I sought the biaxial strain in the (0001) plane at which the volume per atom of W3MoO12 (R-3) comes to 13.793 Å³ with a tolerance of 0.030 Å³, running PET-OMat-S calculations in UPET 0.3.1 at several settings. The available data are limited to the settings -1.5, -1, -0.5 and 0 %.

I started the search at 0 %, where the value comes out as 14.232 Å³. The search has so far produced a value that is too high. As stretching a crystal usually gives it more volume, the setting to try next is -1 %. Its result is 13.807 Å³. With this result inside the tolerance, no further runs are needed. The search took two runs.